# Selecting from crystals of space group I4_1/amd by band gap

The task is to find, among 9 crystals of space group I4_1/amd, one whose band gap is 5.39 eV to within 0.20 eV. Each candidate is calculated in turn with HSE06 in VASP. Keep in mind that the structures were not relaxed with the same method: the relaxation was done with r2SCAN. The mean atomic mass of all candidates is known beforehand and is given in the table.

\begin{tabular}{lr}
\hline
candidate & mean atomic mass (u) \\
\hline
ZrSe2 & 83.1 \\
BSbO4 & 32.8 \\
ScInN2 & 46.9 \\
LiGaO2 & 27.2 \\
SrCu2O2 & 49.3 \\
LuVS4 & 59.0 \\
ZrO2 & 41.1 \\
YPO4 & 30.6 \\
TaO2 & 71.0 \\
\hline
\end{tabular}

Earlier results for crystals of space group I4_1/amd show that those with a higher mean atomic mass mostly have a smaller band gap. We use this to guide the choice.

We start with LuVS4. Its band gap is 1.37 eV. To bring the result up, we pick a crystal with a lower mean atomic mass, namely YPO4 at 30.6 u. The calculation gives 7.85 eV. Drawing a straight line through the two latest results, we expect the target at a mean atomic mass of about 41.4 u. We take ZrO2, at 41.1 u, and obtain 5.57 eV. This result agrees with 5.39 eV within the tolerance, and the search ends with this crystal after three runs.